The task here is to find, among 10 crystals that contain aluminium, a crystal whose density is 5.70 g/cm³ within 0.20 g/cm³. Each candidate is calculated in turn with PBE in GPAW 26.7.0.

The known values of the mean atomic mass for all candidates are collected in the table below.

| candidate | mean atomic mass (u) |
|---|---|
| ScAlAs2 (R3m) | 55.4 |
| Al2GaAs3 (P3m1) | 58.1 |
| Al3GeB5 (Amm2) | 23.1 |
| AlB3N4 (P-43m) | 14.4 |
| Ta2Al3C4 (P6_3/mmc) | 54.5 |
| AlCuPt2 (P4/mmm) | 120.2 |
| Al2GaSb3 (P3m1) | 81.5 |
| Al2Ga (CdI2 type) | 41.2 |
| Mn4AlGaC4 (C2/m) | 36.5 |
| ScAlO3 (R3c) | 24.0 |

To guide the choice, we rely on earlier results for crystals that contain aluminium: in these, a higher mean atomic mass is mostly found together with a higher density.

The first candidate is AlB3N4. Its density is 3.38 g/cm³.

To raise the value, the next candidate is Mn4AlGaC4, with a higher mean atomic mass, namely 36.5 u. Its result is 5.75 g/cm³.

With this value inside the tolerance, the search is complete after two runs, and this crystal is the one sought.